Calculations with PET-OMat-S in UPET were run for InSb (zinc blende) to find the biaxial strain in the (111) plane giving a density of 5.53 g/cm³, within 0.01 g/cm³. Runs were limited to -2, -1, 0, +1 and +2 %, and the answer was sought among these settings only.

We started at 0 %, which gave 5.38 g/cm³. The value at that point was too low. Since stretching a crystal usually lowers its density, the next run used -2 %, which gave 5.53 g/cm³. This was close enough to the target, and we stopped the search at that point.